Matching a target formation energy among crystals that contain germanium

Target: a formation energy of −0.4819 eV/atom, within 0.1000 eV/atom. Candidates: 12 crystals that contain germanium. Method: PBEsol in VASP 6.6.1, one calculation per candidate.

For every candidate, earlier calculations provide the volume per atom, listed below.

```
candidate,volume per atom (Å³)
Hf2GeSnO8 (Cm),13.48
GeO2 (P4_32_12),14.86
GeSnO4 (P2_1/m),12.18
GePb3C4 (R3m),16.43
ZnGa2GeN4 (I-42m),11.33
SiGeSn2Se8 (Imm2),24.79
CoPtSiGe (Pm),13.69
Ti2GeC (P6_3/mmc),13.01
Si6GeSn4C (Pmn2_1),22.48
HfSi2GeO8 (I-4),9.28
Ti2WGe6 (C222),15.20
ZrSi3Ge2C2 (Cm),14.68
```

Previous results for crystals that contain germanium point to a simple pattern. Where the volume per atom is larger, the formation energy is mostly higher as well, and the search follows that. The first candidate is SiGeSn2Se8, with a formation energy of −0.0691 eV/atom. That is too high, so a crystal with a smaller volume per atom is next: Si6GeSn4C, whose volume per atom is 22.48 Å³. It gives 0.3265 eV/atom. Against the rule of thumb, Si6GeSn4C took the result further from the target. Clearly volume per atom is not the whole story, and we continue. Since the result lies above the target, I choose a candidate with a smaller volume per atom. It is GePb3C4 (16.43 Å³), and the result is 1.2767 eV/atom. Here the rule of thumb fails: GePb3C4 lands further from the target. Volume per atom is clearly only part of the picture. The search continues. Being above the target, this result leads us to HfSi2GeO8, which has a smaller volume per atom of 9.28 Å³. The calculation returns −2.5977 eV/atom. Using a linear estimate, a volume per atom of about 13.18 Å³ should hit the target. The best match left is Ti2GeC, with 13.01 Å³, and its result is −0.9059 eV/atom. A linear estimate from the last two results points to a volume per atom of about 13.94 Å³. The closest remaining candidate is CoPtSiGe (13.69 Å³), which gives −0.5723 eV/atom. This is the crystal we were looking for, found after six runs.